Screening crystals of the CdI2 type that contain cobalt by transverse speed of sound

To find a crystal with a transverse speed of sound of 2.001 km/s (within 0.050 km/s) among 8 crystals of the CdI2 type that contain cobalt, I ran PET-OMat-S calculations in UPET, one candidate after another. Earlier calculations already give us the mean nearest-neighbour distance for every candidate, listed here:

| candidate | mean nearest-neighbour distance (Å) |
|---|---|
| Co2Cu | 2.4445 |
| VCo2 | 2.4878 |
| CoNi2 | 2.4705 |
| CoCu2 | 2.5112 |
| Co2Rh | 2.5024 |
| Co2Ag | 2.4868 |
| Al2Co | 2.4593 |
| Mg2Co | 2.6437 |

Among crystals of the CdI2 type that contain cobalt, a larger mean nearest-neighbour distance usually goes with a lower transverse speed of sound, at least in earlier results. That steered which candidates I picked.

The search began with CoNi2, giving 3.291 km/s. Being above the target, this pointed towards a larger mean nearest-neighbour distance, so I took Mg2Co next, with a mean nearest-neighbour distance of 2.6437 Å, and got 2.009 km/s. So this is the crystal in question, and the search ended after two runs.